We search 13 crystals that contain aluminium for a maximum zone-centre phonon frequency without LO shift of 781.67 cm⁻¹, within 20.00 cm⁻¹. Each candidate is calculated in turn with SevenNet-0 in SevenNet. The bulk modulus of each candidate is known from earlier calculations. The values are listed below.

| candidate | structure | bulk modulus (GPa) |
|---|---|---|
| Al2GaBSb3N | Amm2 | 53.93 |
| Al2NiCu | Cm | 135.89 |
| V3AlO6 | R3 | 181.31 |
| AlCoAg | P3m1 | 130.52 |
| La2YAlO6 | C2/m | 145.11 |
| Sc2AlGaO6 | P-6m2 | 181.87 |
| ZrAlMo4N6 | P-3m1 | 342.06 |
| Al6CoNiRu | P3m1 | 123.37 |
| AlGaInSb3 | Cm | 40.81 |
| Mg10AlBi | C2 | 39.12 |
| Li3Al2Bi2 | C2/m | 15.88 |
| MnAl4Ag | I4/mmm | 118.84 |
| TiAlCoCu | P4mm | 143.92 |

Earlier work on crystals that contain aluminium shows a trend. A higher bulk modulus mostly comes with a higher maximum zone-centre phonon frequency without LO shift. The next candidate is chosen with this in mind.

First comes La2YAlO6. Its result is 659.47 cm⁻¹.

Since the result is too low, Sc2AlGaO6 comes next. Its bulk modulus of 181.87 GPa is higher. The calculation gives 744.43 cm⁻¹.

The value falls short of the target. A higher bulk modulus is called for. ZrAlMo4N6 has 342.06 GPa and gives 782.22 cm⁻¹.

This meets the target of 781.67 cm⁻¹, so the search ends here.